For ZrN (rock salt), the uniaxial strain along x is varied until the calculated volume per atom equals 11.91 Å³ within 0.03 Å³. All runs use PBE in the unnamed code. Calculations are available only at the settings -2.7, -1.83, 0 and +2.53 %.

A first calculation at +2.53 % gives a value of 12.43 Å³.

It is established that stretching a crystal usually gives it more volume. Since the value so far is too high, the search moved to −1.83 %, where the calculation gave 11.91 Å³. This is close enough to the target of 11.91 Å³, and the search stops.